Search of crystals that contain beryllium for a crystal of given minimum direct gap

The aim is to find, among 9 crystals that contain beryllium, a crystal with a minimum direct gap of 8.50 eV, to within 0.05 eV. Each candidate is calculated in turn with r2SCAN+D3(BJ) in GPAW 26.7.0. All calculations start from structures relaxed with PBEsol.

The mean atomic mass is already known for each candidate, as listed below.

```
candidate,mean atomic mass (u)
CaBe2Sb2 (P-3m1),60.32
Be3Cd3Se5S (P3m1),65.93
BeHgS2 (P6_3mc),68.43
CaBe2P2 (P-3m1),24.01
CaBe2As2 (P-3m1),41.59
MgBeCdS3 (P3m1),40.32
Zn2Be2Te3S (Cm),70.46
BeSiP2 (R3m),24.76
BeO (wurtzite),12.51
```

Within crystals that contain beryllium, earlier results link a higher mean atomic mass to a smaller minimum direct gap in most cases. I let this steer the search.

The search begins with CaBe2P2, with a minimum direct gap of 1.75 eV. The result is below the target. Next is BeO, whose mean atomic mass is lower at 12.51 u. It gives 8.50 eV. This crystal meets the target, which ends the search after two runs.